This section concerns the share of Sb replaced by As needed for the lattice parameter a of InSb (zinc blende) to reach 6.2826 Å, within a tolerance of 0.0200 Å. I ran PET-MAD-S 1.6+D3(BJ) calculations in UPET at successive settings. Calculations can be carried out only at the following settings: 0, 25, 50, 75 and 100 %.

The initial calculation at 25 % resulted in 6.3959 Å.

With the result above the target and no direction yet known, I tried 75 % next, which gave 6.1804 Å.

The last two runs, joined by a straight line, point to about 51 %. At 50 %, the closest available setting, I obtained 6.2874 Å.

With this value inside the tolerance, I stopped the search after three runs in total.